Longitudinal speed of sound across crystals that contain palladium: progress toward a match

The question for this part of the work was which of 9 crystals that contain palladium reaches a longitudinal speed of sound of 5.49 km/s, within 0.06 km/s. We answered it with SevenNet-l3i5 calculations in SevenNet, one candidate after another.

For each of the candidates, the mean nearest-neighbour distance is available from previous calculations, as shown below.

```
candidate              mean nearest-neighbour distance (Å)
Pd6Si5Ge (P4mm)                                     2.4881
AlPd7 (I4/mmm)                                      2.7416
MnFe2Pd5Pt4 (Pmmm)                                  2.7373
PdIrRe6 (P-6m2)                                     2.6996
ThPdSn (half-Heusler)                               2.9466
ZnCoPdPt (Pmm2)                                     2.6619
Ni3Pd (Pmmn)                                        2.5013
Cu2PdPt (C2/m)                                      2.6504
Fe6Co5Pd (Pmmm)                                     2.4675
```

Within crystals that contain palladium, earlier results show the mean nearest-neighbour distance and the longitudinal speed of sound moving in opposite directions for the most part, with a larger mean nearest-neighbour distance mostly meaning a lower longitudinal speed of sound, and this informed the order of the search.

A first calculation, for ThPdSn, yielded a longitudinal speed of sound of 3.60 km/s.

With the value below the target, we moved to Pd6Si5Ge, whose mean nearest-neighbour distance of 2.4881 Å is smaller, and found 4.36 km/s.

Since the value lay below the target, the next candidate was Fe6Co5Pd, which has a smaller mean nearest-neighbour distance of 2.4675 Å, and its calculation returned 5.68 km/s.

No crystal matching the target of 5.49 km/s was found. According to the rule that steered the search and the values computed so far, the wanted crystal would have a mean nearest-neighbour distance somewhere between 2.4675 Å and 2.4881 Å, and the untried candidates all lie outside this window. The result closest to it was Fe6Co5Pd's, at 5.68 km/s, after three runs in all.